For Sc3Al2N5 (Immm), we searched for the biaxial strain in the (001) plane at which the volume per atom equals 10.004 Å³ to within 0.020 Å³, using PBEsol as implemented in VASP 6.6.1. The setting can take only the values -1, -0.5, 0, +0.5 and +1 %, and no other values were available for the calculations.

A first run at 0 % gives 10.169 Å³. Our value is too high. We know that stretching a crystal usually gives it more volume, so the next setting to try is -1 %, and it yields 10.012 Å³. With this, the target of 10.004 Å³ is met within the tolerance, and the search is finished after two runs.